The question is this. Which of 10 crystals that contain iron has a Young's modulus of 257 GPa, within 6 GPa? The Young's modulus is calculated for one candidate at a time, with MACE-MPA-0 in MACE 0.3.16. Each candidate's volume per atom is available from earlier calculations. These values appear in the table that follows.

```
candidate             volume per atom (Å³)
AlFe6Ge2 (P-62m)                      12.5
ZnFe3N (Pm-3m)                        10.7
Fe4NiPtB6 (C2/m)                       8.4
FeMoB2 (Pmc2_1)                        9.3
Mn2Fe2CoNiPt2 (C2/m)                  13.0
ZnGaFe6 (P2/m)                        12.4
Mn2CdFe4Sn (R-3m)                     13.9
FeCu3Sb2 (P4mm)                       16.0
FeAg (P4/mmm)                         15.1
TiFe2Co2Ni7 (P-4m2)                   11.4
```

Earlier results for crystals that contain iron show a pattern. Those with a larger volume per atom mostly have a lower Young's modulus. This guides the choice of candidates.

The first candidate is FeMoB2. Its Young's modulus comes out as 337 GPa.

The value is too high. A larger volume per atom is called for, so TiFe2Co2Ni7 comes next (11.4 Å³). The result is 259 GPa.

This crystal meets the requirement, and the search ends.